For 11 arsenic-doped crystals, the change in volume per atom is computed one by one with r2SCAN+D3(BJ) using the unnamed code, until a value of -1.541 % within 0.200 % is found. For each candidate, the distance to the site's neighbours from earlier calculations is given in the table below.

| candidate | crystal structure | defect | mean distance to neighbours (Å) |
|---|---|---|---|
| CdHg2Te2Se | P3m1 | As-doped, cell of 24 atoms | 2.5815 |
| CdCu2SiS4 | Pmn2_1 | As-doped, cell of 32 atoms | 2.3859 |
| PtTe2 | CdI2 type | As-doped, cell of 27 atoms | 2.5711 |
| W3MoTe4S4 | Pm | As-doped, cell of 24 atoms | 2.5215 |
| Zn2PN3 | Cmc2_1 | As-doped, cell of 36 atoms | 2.1203 |
| Bi3Sb3Te5Se4 | P1 | As-doped, cell of 30 atoms | 2.8042 |
| Hf2SeS3 | P3m1 | As-doped, cell of 24 atoms | 2.6321 |
| AgBC4N4 | P-43m | As-doped, cell of 40 atoms | 1.6448 |
| Li2O | antifluorite | As-doped, cell of 48 atoms | 2.2932 |
| NbMoS4 | Cm | As-doped, cell of 36 atoms | 2.5718 |
| Sb2S3 | C2/m | As-doped, cell of 30 atoms | 2.6753 |

For arsenic-doped crystals, a smaller change in volume per atom has mostly been found together with a larger distance to the site's neighbours in earlier results, and candidates are chosen on this basis.

The first crystal calculated is As-doped W3MoTe4S4, with a change in volume per atom of -0.535 %. Too high a value calls for a larger distance to the site's neighbours, and As-doped Hf2SeS3, with 2.6321 Å, is calculated next, yielding -0.457 %. With As-doped Hf2SeS3, the distance to the target increases, so the distance to the site's neighbours cannot be the only relevant quantity. The search is carried on. As the value lies above the target, As-doped Bi3Sb3Te5Se4 is selected, having a larger distance to the site's neighbours of 2.8042 Å. It gives -1.515 %. The search is ended here, since this crystal is the one sought. It was found after three runs.